To find the strain along [1-100] under uniaxial stress at which Mg2Cd3Ag3 (P-6m2) has a uniaxial stress of -0.7 GPa (within 0.1 GPa), I ran PET-OMAD-S calculations in UPET 0.3.1. The set of possible settings is fixed: -1.6, -0.8, +0.8 and +1.6 %.

Starting at -1.6 %, the result is -1.4 GPa. So far the value is too low. The next setting follows from the fact that more stretching needs more tensile stress, which points to -0.8 %. Its result is -0.7 GPa. This is close enough to -0.7 GPa, and the search ends after two runs.